## Picking one of the crystals of space group P-3m1 that contain oxygen by its elastic constant C44

Which of 14 crystals of space group P-3m1 that contain oxygen reaches an elastic constant C44 of 31.34 GPa, within 4.00 GPa? We compute candidates one by one using PBEsol in VASP. Below, the table gives each candidate with its formation energy from earlier calculations.

```
candidate	formation energy (eV/atom)
GaInAg2O4	-1.17
BaMgAg2P2O8	-2.17
GaAg2BiO4	-0.90
Sc2O3	-3.55
GaCu2BiO4	-0.98
GaAu2BiO4	-0.84
YAl2InO6	-2.86
MgZn2O3	-1.86
ScInW2O8	-2.30
AlGaCu2O4	-1.77
AlGaAg2O4	-1.69
Ba3ZrTi2O9	-3.28
Ce2TiO6	-3.28
Gd2O3	-3.56
```

Earlier results for crystals of space group P-3m1 that contain oxygen show that those with a higher formation energy mostly have a lower elastic constant C44. This guides the choice of candidates. We begin the search at GaInAg2O4, which yields 12.75 GPa. That is too low, so we move to a crystal with a lower formation energy: AlGaAg2O4, at −1.69 eV/atom. It gives 17.79 GPa. Too low. We pick MgZn2O3 with a lower formation energy of −1.86 eV/atom and obtain 67.91 GPa. The linear estimate from the last two results points to a formation energy near −1.74 eV/atom. The closest remaining candidate is AlGaCu2O4, at −1.77 eV/atom. Result: 33.46 GPa. That settles it. This crystal is the one sought, found after four runs.